The task is to find the strain along [0001] under uniaxial stress that brings the mean nearest-neighbour distance of AuPbO2 (P6_3/mmc) to 2.1007 Å within 0.0007 Å. I use PBE in Quantum ESPRESSO for each run. Only the following settings can be computed: -1.6, -0.8, 0, +0.8 and +1.6 %.

I start at 0 %, which gives 2.1070 Å. So far the value is too high. From physics, stretching a crystal usually moves its atoms apart. I therefore continue with -1.6 %, and the result is 2.1002 Å.

The result lies within the tolerance, and I end the search. For exactly 2.1007 Å, interpolation between my runs gives about -1.482 %.